For LaCu2 (P6/mmm), the pressure is varied until the mean nearest-neighbour distance is 2.6553 Å within 0.0030 Å. All runs use PBEsol in the unnamed code. No settings other than 0, 2.5, 5, 7.5 and 10 GPa are available for runs.

At 0 GPa the result is 2.6776 Å. The current value is too high. It is known that pressure usually brings the atoms closer together. The next setting is therefore 5 GPa, giving 2.6376 Å. The last two runs, joined by a straight line, put the target at about 2.8 GPa. The run at 2.5 GPa, nearest available, gives 2.6564 Å. That is close enough to the target, so the search stops here.

The following table collects the runs in the sequence in which they were performed.

```
pressure (GPa)  mean nearest-neighbour distance (Å)
0                                            2.6776
5                                            2.6376
2.5                                          2.6564
```